Among 15 crystals that contain tungsten, a crystal with a formation energy of -1.000 eV/atom within 0.050 eV/atom is sought. The formation energy is calculated for one candidate at a time, with rev-vdW-DF2 in Quantum ESPRESSO 7.5. The table below lists the mean nearest-neighbour distance of each candidate, taken from earlier calculations.

| candidate | structure | mean nearest-neighbour distance (Å) |
|---|---|---|
| Ti2ReWS8 | Pmm2 | 2.400 |
| ZrWSnSe6 | P3m1 | 2.652 |
| WMoSe4 | Pmma | 2.539 |
| Nb2WMoS8 | Pmm2 | 2.444 |
| W3Se5S | Cm | 2.487 |
| NbReWMoS8 | Pmm2 | 2.411 |
| ReW2MoSe8 | Pmm2 | 2.530 |
| WSe3 | P4/mbm | 2.310 |
| NbReW2Se8 | Pmm2 | 2.540 |
| WMoP2Br2 | P-6m2 | 2.552 |
| WAs2 | I4/mmm | 2.676 |
| W4PCl | P4mm | 2.667 |
| WMoS4 | Pmma | 2.412 |
| HfWMo2S8 | P-6m2 | 2.446 |
| NbW3S8 | Imm2 | 2.423 |

Earlier results for crystals that contain tungsten show that those with a larger mean nearest-neighbour distance mostly have a higher formation energy. For crystals that contain tungsten, this is used to guide the choice. The first candidate is Ti2ReWS8, with a calculated formation energy of -1.067 eV/atom. A larger mean nearest-neighbour distance is sought because the last value is too low. The candidate WMoS4 (2.412 Å) is taken and gives -1.004 eV/atom. The target of -1.000 eV/atom is met, so this is the crystal that was looked for.